This search looked for a crystal among 9 films with (100) faces that contain sulfur whose ionisation energy came to 5.61 eV within 0.08 eV, calculating each candidate in turn with HSE06 in VASP 6.6.1. The crystal structures had been relaxed beforehand with r2SCAN. The following table gives the band gap of the candidates, as found in earlier calculations.

| candidate | crystal structure | film | band gap (eV) |
|---|---|---|---|
| CdHg4S5(100) | Imm2 | 4.2 Å | 2.242 |
| Zn5TeS4(100) | I-4m2 | 5.9 Å | 2.290 |
| MgNb2S4(100) | Pnnm | 5.7 Å | 0.794 |
| GaInS3(100) | C2/m | 8.0 Å | 2.624 |
| InCd2CuS4(100) | I-42m | 14.1 Å | 1.754 |
| ThSO(100) | P4/nmm | 5.9 Å | 3.506 |
| TlS(100) | I4/mcm | 11.5 Å | 1.814 |
| SnPbTeS(100) | Pmmn | 8.7 Å | 0.978 |
| Cd3SeS2(100) | Imm2 | 8.4 Å | 2.547 |

For films with (100) faces that contain sulfur, earlier results showed that the ionisation energy was mostly higher where the band gap was larger. The search made use of this.

Calculation began with GaInS3(100), whose ionisation energy came out at 7.51 eV. The result exceeded the target, and SnPbTeS(100), whose band gap was 0.978 eV, was chosen for its smaller band gap. It gave 4.48 eV. The linear estimate from the last two results pointed to a band gap of about 1.592 eV, and InCd2CuS4(100), whose band gap was 1.754 eV, came closest of the remaining crystals. It gave 5.63 eV. The result matched the target of 5.61 eV within the tolerance, so this crystal was the one sought.